Using PBE+U in SIESTA, we calculate the volume per atom of PbTiO3 (P4mm) at several settings of the strain along [001] under uniaxial stress, looking for the one that gives 12.83 Å³ within 0.01 Å³. Runs are available at -1.5, -0.75, 0, +0.75 and +1.5 % and at no other settings.

To begin, we try 0 %. The result is 12.95 Å³. A value that is too high can be corrected with some basic physics: stretching a crystal usually gives it more volume. So we move to -1.5 %. This gives 12.83 Å³. This result is close enough to the target, so the search stops after two runs.